Finding the pressure that gives Cd4Te2SeS (Pm) a chosen mean nearest-neighbour distance

This example asks at which pressure the mean nearest-neighbour distance of Cd4Te2SeS (Pm) equals 2.5955 Å, to within 0.0030 Å. We answer it by calculations in CP2K 2026.2 with LDA. Calculations are available only at the following settings: 0, 1, 2 and 4 GPa.

The search begins at 0 GPa, where the result is 2.6107 Å.

The value so far is too high. Since pressure usually brings the atoms closer together, the next setting should lie on the side this indicates, so we try 2 GPa. It gives 2.5812 Å.

If we draw a straight line through the last two results, it meets the target near 1.0 GPa. We run at 1 GPa, the closest setting available, and obtain 2.5953 Å.

With this, the target of 2.5955 Å is met within the tolerance, and the search is complete.